**The shear modulus of crystals of space group C2/c and the closest match to a target**

A shear modulus of 66.1 GPa, within 5.0 GPa, is the target for a search among 12 crystals of space group C2/c. The calculations use MACE-MPA-0 in MACE 0.3.16, one candidate after another. The table gives the volume per atom of the candidates, known from earlier calculations.

| candidate | volume per atom (Å³) |
|---|---|
| Zn3As2O8 | 15.12 |
| Sr2MgPd2 | 26.45 |
| CaAg2O2 | 18.89 |
| ScNbO4 | 11.46 |
| Au2GeO2 | 16.38 |
| Ta3NbC4 | 11.25 |
| Hf2CrN3 | 10.75 |
| PdAs2 | 20.40 |
| Na2Al3AgO6 | 10.27 |
| NaFeSn2O6 | 14.37 |
| Fe4B3 | 8.51 |
| Ga2Si2O7 | 11.43 |

The search is guided by a trend seen in earlier results for crystals of space group C2/c: where the volume per atom is larger, the shear modulus is mostly lower.

The calculation for Fe4B3 comes first and yields 137.7 GPa. This is too high, so the next candidate has a larger volume per atom: Zn3As2O8, at 15.12 Å³. It gives 18.8 GPa. A straight line through the last two results puts the target at a volume per atom of about 12.49 Å³. Of the crystals left, ScNbO4 comes nearest (11.46 Å³) and gives 48.2 GPa. Drawing a straight line through the last two results gives a volume per atom of about 9.23 Å³. Na2Al3AgO6, with 10.27 Å³, lies nearest and yields 69.0 GPa. The result lies within the tolerance, so this crystal is the one sought. The search took four runs.